For Co3IrSi4 (R3), the question is what strain along [0001] under uniaxial stress gives a density of 8.522 g/cm³, within 0.005 g/cm³. Runs at different settings were calculated in the unnamed code with PBE. Only a fixed set of settings is available for the runs, namely -1, 0, +1 and +2 %.

The first run, at 0 %, gives 8.592 g/cm³.

At this stage the value is too high. Since stretching a crystal usually lowers its density, the search moved to +1 %, and the calculation there gave 8.558 g/cm³.

A straight line through the last two runs reaches the target at about +2.1 %. The nearest setting available is +2 %, which gives 8.525 g/cm³.

This is within the tolerance of the target, so the search ends here.